Screening crystals of three elements for a given effective electron mass

Among 15 crystals of three elements, I looked for one with an effective electron mass of 0.297 mₑ (within 0.020 mₑ), calculating candidates one by one with PBEsol in GPAW. Listed here is the minimum direct gap of each candidate, as obtained in earlier calculations.

```
candidate	structure	minimum direct gap (eV)
SrMgGe	half-Heusler	0.86
KInF4	I-4m2	4.08
Tl3I2Br	P4/mmm	1.62
Mg2PbSe3	P-3m1	1.18
CsLaTe2	R-3m	1.93
ZnCd2S3	P3m1	1.14
NaBBr4	Cmcm	4.39
ScInN2	R-3m	2.55
SnSiO4	Pmn2_1	2.00
WPbO5	Pm	1.51
SrCaH4	Pmc2_1	3.61
ZnPtF6	R-3	2.13
LuNiP	half-Heusler	1.18
HfSiO4	P-4m2	2.21
BaMg2S3	Cmcm	2.73
```

Among crystals of three elements, a larger minimum direct gap has generally gone together with a larger effective electron mass in earlier results. The selection here is guided accordingly. The calculation for HfSiO4, the first candidate, gives 0.328 mₑ. Since the result is above the target, I chose a crystal with a smaller minimum direct gap, namely SnSiO4 (2.00 eV), which gave 0.284 mₑ. This crystal is therefore the one that was sought.